Among 16 crystals that contain tantalum, we search for one with a refractive index of 2.260 within 0.020. Candidates are computed one by one using PBEsol in Quantum ESPRESSO. From earlier calculations, the band gap of every candidate is already known and is given in the following table.

```
candidate	structure	band gap (eV)
Sr2TaGaO6	Fm-3m	3.99
NaTaO3	Pnma	2.68
TaNbO5	Pmc2_1	2.71
LiTaO3	cubic perovskite	2.34
KTaO3	cubic perovskite	2.13
Ba2LaTaO6	Pmm2	2.94
LiTaCu2Se4	P-42m	1.49
TaSbO5	Pm	1.26
TaCu3S4	P-43m	1.88
TaAgO3	cubic perovskite	1.62
Ba2TaBiO6	R-3	2.51
Ba2YTaO6	Fm-3m	3.43
MgTa2O6	P4_2/mnm	2.92
LiTaO3	R-3	4.44
TaTl3Se4	I-43m	2.01
LiTaCu2S4	P-42m	1.87
```

Among crystals that contain tantalum, a larger band gap has mostly gone with a lower refractive index in earlier results. The choice of candidates follows this trend.

First in line is Ba2LaTaO6, with a refractive index of 2.051. Since the value is too low, KTaO3 is tried next, having a smaller band gap of 2.13 eV. It yields 2.338. A straight line through the last two results puts the target at a band gap of about 2.35 eV. Closest among those left is LiTaO3 (cubic perovskite) (2.34 eV), which gives 2.285. From a straight line through the two latest points, the target lies near a band gap of 2.44 eV. We calculate Ba2TaBiO6, at 2.51 eV, and obtain 2.372. Against expectation, Ba2TaBiO6 moves the result away from the target, so more than band gap is at work. The search proceeds. Since the value is too high, MgTa2O6 is tried next, having a larger band gap of 2.92 eV. It yields 2.267. This identifies the crystal sought, which concludes the search.